# Finding the biaxial strain in its plane at which WTeSe (single layer) reaches a target maximum zone-centre phonon frequency without LO shift

Using PBE in the unnamed code, we search for the biaxial strain in its plane at which the maximum zone-centre phonon frequency without LO shift of WTeSe (single layer) equals 259.4 cm⁻¹ within 0.7 cm⁻¹. In this exercise, calculations are limited to 0, +1.5, +3 and +4.5 %.

The calculation at 0 % comes out at 273.4 cm⁻¹. Our first run sat at the end of the range of settings, and its value came out too high. Only settings on one side remain, so we try +1.5 % next, which gives 269.0 cm⁻¹.

The linear estimate from the last two runs is about +4.8 %. Of the available settings, +4.5 % is nearest. It gives 259.1 cm⁻¹. The result is within the tolerance, and the search is finished after three runs.